## The thickness of a film with (100) faces required for a chosen band gap in WO3 (P4/ncc)

Question: at which thickness of a film with (100) faces does the band gap of WO3 (P4/ncc) reach 1.373 eV, within 0.090 eV? We answer it with calculations using r2SCAN in the unnamed plane-wave code. The available settings are 5.2, 7.9, 10.5 and 13.1 Å. There are no runs at any other setting.

We start at 5.2 Å. That gives 3.235 eV. Too high at an extreme setting means the search can only move one way. The next run uses 7.9 Å and returns 2.472 eV. Closer, but not there yet. Further in the same direction, at 13.1 Å, we get 1.433 eV. Inside the tolerance. The search finishes after three runs.